The share of Cd replaced by Zn at which HgCdTe2 (P3m1) reaches the wanted lattice parameter a

We looked for the share of Cd replaced by Zn that brings the lattice parameter a of HgCdTe2 (P3m1) to 7.80 Å, with a tolerance of 0.01 Å, using Stillinger-Weber in LAMMPS 22 Jul 2025. The runs were limited to 0, 25, 50, 75 and 100 %, so no other settings were available to us.

We started at 0 % and got 7.92 Å.
The value from the first run, at the extreme setting, was too high. With only one direction left to go, we moved on to 25 %. This run gave 7.86 Å.
A linear estimate based on the last two runs gives about 50 %. We ran 50 %, as close to that as possible, and obtained 7.80 Å.
This is close enough to 7.80 Å, and we are done after three runs.